The aim is to find the biaxial strain in the (001) plane that brings the band gap of AlAs (zinc blende) to 2.27 eV, within a tolerance of 0.02 eV. The calculations are carried out with GLLB-SC in GPAW. The structures used here are those obtained from a relaxation with PBEsol. The accessible settings are limited to -3, -2, -1 and 0 %, and the answer is therefore confined to these values.

The initial run at 0 % returned 2.52 eV. Because the first run was made at the extreme setting and its result was too high, the search can proceed in one direction only. The run at −2 % followed and gave 2.27 eV. This result falls within the accepted tolerance around the target of 2.27 eV. No further setting was tested.